A worked example: setting the volume per atom of MgAlInO4 (Imma) through the biaxial strain in the (001) plane

Our question concerns MgAlInO4 (Imma): for which biaxial strain in the (001) plane is its volume per atom equal to 11.362 Å³, within a tolerance of 0.020 Å³? We answer it by calculation, using MACE with MACE-MPA-0. The calculations can be carried out only at the following settings: -2.25, -1.5, -0.75 and 0 %.

Our starting point is 0 %, which gives 11.486 Å³.
The current value is too high. From physics we expect the following: stretching a crystal usually gives it more volume. Following this, we continue with -1.5 % and obtain 11.312 Å³.
If we draw a straight line through the last two runs, it meets the target at roughly -1.07 %. We therefore take the nearest available setting, -0.75 %, and obtain 11.399 Å³.
This search finds no suitable setting. The target of 11.362 Å³ lies between the results of the neighbouring settings -1.5 % and -0.75 %, and both are outside the tolerance. The result of -0.75 %, 11.399 Å³, is the closer one. If we draw a straight line between the two results, it reaches the target at about -1.07 %.